Target: a density of states near the Fermi level of 0.941 states/eV per atom for Mn2CoNi (Pmmm), within 0.040 states/eV per atom. Setting varied: share of Mn replaced by W. Each run is calculated with PW91 in FLEUR. A prior relaxation with LDA provided the crystal structures for these calculations. The workflow accepts 0, 50, 75 and 100 % as settings and no others.

The first run, at 100 %, gives 0.745 states/eV per atom.

Only settings on one side of the first run remain, since that run sat at the end of the range and fell below the target. Running 50 % gives 1.097 states/eV per atom.

From the last two runs, a linear estimate places the target at about 72 %. At 75 %, the nearest setting available, the result is 0.938 states/eV per atom.

This value is close enough to the target, and the search stops here.